Search among crystals of space group Immm for a target band gap

The aim is to find, among 8 crystals of space group Immm, one with a band gap of 0.46 eV, within 0.08 eV. Candidates are calculated one after the other with r2SCANh in VASP 6.6.1. Before these calculations, all structures had been relaxed with r2SCAN.

Known beforehand for all candidates is the mean atomic mass, given here:

| candidate | mean atomic mass (u) |
|---|---|
| Ge2PbSe3 | 98 |
| ScAl2N3 | 23 |
| ScIn2N3 | 53 |
| Y2ScN3 | 44 |
| Sc2AlN3 | 26 |
| ScGa2N3 | 38 |
| Ge2PbS3 | 75 |
| Ge2PbTe3 | 123 |

Earlier results for crystals of space group Immm show that those with a higher mean atomic mass mostly have a smaller band gap. This guides the choice of candidates.

The first candidate is ScIn2N3. Its band gap comes out as 1.86 eV. Above target, so the next candidate is Ge2PbSe3, with a higher mean atomic mass of 98 u. It gives 0.51 eV. The crystal meets the criterion, so no further candidate is needed. Total: two runs.